**Target band gap in crystals of space group Pm that contain nitrogen**

Target: a band gap of 3.30 eV, within 0.20 eV. Candidates: 9 crystals of space group Pm that contain nitrogen. Method: r2SCAN in the unnamed plane-wave code, one candidate at a time. Before these calculations, all structures had been relaxed with PBE.

The mean atomic mass is already known for each candidate:

| candidate | mean atomic mass (u) |
|---|---|
| SiGe5N8 | 36 |
| Si2GeN4 | 26 |
| TaNb3N4 | 64 |
| ZrSi2N4 | 29 |
| ScGa2InN4 | 44 |
| Si5GeN8 | 23 |
| Ge5SnN8 | 42 |
| ZrHf6TiC2N6 | 82 |
| ZrSi2Ge2SnN8 | 37 |

Among crystals of space group Pm that contain nitrogen, a higher mean atomic mass mostly goes with a smaller band gap. Earlier results show this, and the search uses it.

First we calculate ScGa2InN4. The band gap is 1.80 eV. This falls short. The next candidate, Si2GeN4, has a lower mean atomic mass of 26 u. Its result is 4.01 eV. A straight line through the last two results points to a mean atomic mass of about 32 u. So ZrSi2N4, with 29 u, is next. This gives 2.48 eV. The search ends without a match. Based on the results so far and the search rule, the wanted crystal should have a mean atomic mass between 26 u and 29 u. No untried candidate has a mean atomic mass in that range. The closest result was for Si2GeN4, with 4.01 eV.